## Search for the strain along [1-100] under uniaxial stress at which SnSe2 (CdI2 type) reaches a target band gap

At which strain along [1-100] under uniaxial stress does the band gap of SnSe2 (CdI2 type) reach 0.867 eV, within 0.008 eV? Calculations with HSE06@PBE in GPAW answer this. All calculations used structures relaxed earlier with PBE+D3(BJ). Runs are possible only at the following settings: -2.25, -1.5, -0.75 and 0 %.

A first run at -0.75 % yields 0.889 eV. This is too high, and one run does not show which way to go. A second run at 0 % gives 0.915 eV. Taking the last two runs as a straight line, the target falls at about -1.38 %. The closest setting available, -1.5 %, yields 0.850 eV. No available setting gives 0.867 eV within the tolerance. It falls between the results for -1.5 % and -0.75 %, and the closer of these is -1.5 %, with 0.850 eV. Linear interpolation suggests about -1.17 %.

The table below gives every run in order of execution.

```
strain (%)	band gap (eV)
-0.75	0.889
0	0.915
-1.5	0.850
```